**Matching a prescribed effective hole mass within crystals of space group P2/m**

Which of 9 crystals of space group P2/m has an effective hole mass of 1.9 mₑ, to within 0.1 mₑ? The effective hole mass is obtained candidate by candidate from PBEsol calculations in Quantum ESPRESSO.

The table below lists the minimum direct gap of each candidate, taken from earlier calculations.

\begin{tabular}{lr}
\hline
candidate & minimum direct gap (eV) \\
\hline
Hf3GeO8 & 2.5 \\
Y3Sc2InN6 & 0.5 \\
RbLaMg4As4 & 0.9 \\
Na3Li3I2Cl4 & 3.0 \\
YSc2GaN4 & 0.4 \\
Zn2GaAgO4 & 0.9 \\
YAl2GaN4 & 1.4 \\
LaScO3 & 3.1 \\
Ti3GeO8 & 1.6 \\
\hline
\end{tabular}

In earlier work on crystals of space group P2/m, crystals with a larger minimum direct gap were mostly found to have a larger effective hole mass. The search uses this tendency to select candidates. The search begins with YSc2GaN4, whose effective hole mass comes out as 0.3 mₑ. Since the result is too low, Hf3GeO8 is chosen next for its larger minimum direct gap (2.5 eV). Its calculation yields 1.9 mₑ. With its result inside the tolerance, this crystal is the one sought, and no further candidates are examined.